We want to find the biaxial strain in the (0001) plane at which Ga3InSe3S (P3m1) has an effective hole mass of 0.224 mₑ, within 0.007 mₑ. The runs are done with PBEsol, using GPAW. Before these calculations, the structures had been relaxed with a different method, PBE+D3(BJ). The calculations are limited to a fixed set of settings, namely -2, -1, 0 and +1 %, and no values in between are available.

At 0 %, the starting point, the result is 0.211 mₑ.

That is too low, and from one run we cannot tell which way to go. So we try +1 % as well, which gives 0.173 mₑ.

That moved away from the target. The next run is on the other side, at -2 %, and gives 0.294 mₑ.

Since the results at -2 % and 0 % bracket the target, the next run is at -1 %, in between. We obtain 0.245 mₑ.

No available setting meets the tolerance. The target of 0.224 mₑ lies between the results for the neighbouring settings -1 % and 0 %, yet both miss it by too much. The nearest is 0 %, with 0.211 mₑ, and linear interpolation places the target at roughly -0.4 %.

In order of execution, the runs discussed so far are summarised below.

\begin{tabular}{lr}
\hline
strain (\%) & hole mass (mₑ) \\
\hline
0 & 0.211 \\
1 & 0.173 \\
-2 & 0.294 \\
-1 & 0.245 \\
\hline
\end{tabular}